Searching over share of Nb replaced by Zn for a target density of states near the Fermi level in NbN (WC type)

Our question: at what share of Nb replaced by Zn does the density of states near the Fermi level of NbN (WC type) reach 0.16 states/eV per atom, within 0.01 states/eV per atom? We answer it with HSE06 calculations in the unnamed plane-wave code. The answer must come from the settings we can actually run. Those are 0, 5.56, 12.5 and 25 %, and only those.

First try: 25 %. This gives 0.32 states/eV per atom. We started at the extreme setting. The value was too high. So we can only move in one direction, and 5.56 % comes next. It gives 0.15 states/eV per atom.

The result lies within the tolerance. The search is over after two runs. We can go one step further on paper. Interpolating between runs, 0.16 states/eV per atom exactly would come at about 6.70 %.